## A survey of crystals of two elements for a chosen minimum direct gap

We seek, among 11 crystals of two elements, a crystal whose minimum direct gap equals 5.853 eV to within 0.300 eV, calculating the minimum direct gap of each candidate in turn with ABINIT 10.8.3 using PBE. Structural relaxation preceded the calculations and was performed with r2SCAN. For all candidates the mean atomic mass is available in advance, as the following table shows.

| candidate | structure | mean atomic mass (u) |
|---|---|---|
| CdS | wurtzite | 72.23 |
| SiO2 | I-42d | 20.03 |
| GeO2 | I-42d | 34.88 |
| K3Sb | P6_3/mmc | 59.76 |
| BN | zinc blende | 12.41 |
| CaCl2 | Pnnm | 36.99 |
| SiGe | wurtzite | 50.36 |
| CO2 | I-42d | 14.67 |
| Si3Ge5 | Cm | 55.93 |
| SnO2 | I-42d | 50.24 |
| SiC | zinc blende | 20.05 |

The choice of candidates was guided by earlier results for crystals of two elements, in which a higher mean atomic mass is mostly accompanied by a smaller minimum direct gap. The first candidate is GeO2, whose minimum direct gap comes out as 4.120 eV. Since the target is undershot, the next candidate is SiC, whose mean atomic mass is lower at 20.05 u, and it returns 4.574 eV. Because the last value is too low, BN is chosen next for its lower mean atomic mass of 12.41 u, yielding 8.884 eV. Drawing a straight line through the two most recent results places the target at a mean atomic mass of roughly 17.78 u, which leads to SiO2 (20.03 u) and a result of 5.891 eV. This value matches the target of 5.853 eV within the tolerance, so this crystal is the one sought.